Here's the question: at which biaxial strain in the (001) plane does the volume per atom of B3AsN2 (I-4m2) reach 7.89 Å³, to within 0.02 Å³? We answer it with PBEsol calculations in Quantum ESPRESSO 7.5. Before guessing, remember that the setting can only be -1.6, -0.8, 0, +0.8 and +1.6 %, because those are the runs we are able to do.

At 0 %, the first calculation comes out at 8.10 Å³. We are too high at this point. The physics helps here: stretching a crystal usually gives it more volume. So we move to -1.6 %, and that gives 7.90 Å³. Close enough to 7.89 Å³, and the search ends after two runs.